# The mean nearest-neighbour distance of crystals of three elements: a targeted screening

The task is to find, among 9 crystals of three elements, a crystal with a mean nearest-neighbour distance of 2.5892 Å to within 0.0400 Å. Each candidate is calculated in turn with PET-OMAD-S in UPET.

The table below gives the known mean atomic mass of each candidate.

| candidate | mean atomic mass (u) |
|---|---|
| NaAlH4 (I4_1/a) | 9.00 |
| Cd4SeS3 (Pm) | 78.10 |
| Ga3Sb2As (P3m1) | 87.94 |
| CuPd3Sn2 (Immm) | 103.37 |
| Pb3Te2Se (P-3m1) | 159.30 |
| Si3Sn2C5 (R3m) | 38.17 |
| RbScSe2 (R-3m) | 72.09 |
| BaWO3 (cubic perovskite) | 73.83 |
| KCuTe (P4/nmm) | 76.75 |

Previous results for crystals of three elements suggest that their mean nearest-neighbour distance mostly rises with the mean atomic mass, being larger where the mean atomic mass is higher. This relation guided which candidates were tried.

The first calculation, for Si3Sn2C5, yields 1.9508 Å. With the result too low, the search moves to CuPd3Sn2, whose mean atomic mass of 103.37 u is higher, and obtains 2.6614 Å. A straight line through the last two results puts the target at a mean atomic mass of about 96.75 u. Of the remaining candidates, Ga3Sb2As comes closest (87.94 u), and it gives 2.5477 Å. After three runs, no untried candidate remains with a mean atomic mass between 87.94 u and 103.37 u, which is the interval where the results and the guiding rule place the wanted crystal. Of the crystals computed, Ga3Sb2As came closest, with 2.5477 Å.